Which biaxial strain in the (0001) plane puts the Debye temperature of Si3Sn (P3m1) where I want it

Goal: a Debye temperature of 389.9 K for Si3Sn (P3m1), within 0.4 K, by tuning the biaxial strain in the (0001) plane. Calculations: PBEsol in Quantum ESPRESSO. My runs have to be done at one of -2, -1, 0, +1 and +2 %.

The first run, at +1 %, gives 389.0 K.

The value is below the target. To find out which way to move, I ran -1 %, which gives 382.8 K.

Wrong direction. Next is +2 %, on the other side, which gives 390.0 K.

This is within tolerance, so the search ends after three runs.

Between the runs, an interpolation puts exactly 389.9 K at about +1.90 %.